Task: find the strain along [010] under uniaxial stress at which the band gap of ZrCl4 (P2/c) reaches 3.408 eV, within 0.007 eV. Calculations with PBE+D3(BJ) in GPAW answer this. The available settings are -4.5, -3, -1.5 and 0 %, and nothing in between can be run.

Starting at 0 % yields 3.556 eV. Already at an end of the range, the first run gave a value that is too high. That leaves settings on one side only. Next is -1.5 %, which gives 3.510 eV. A straight line through the last two runs reaches the target near -4.8 %. The nearest available setting is -4.5 %, which gives 3.412 eV. That is within the tolerance of the target, so the search ends.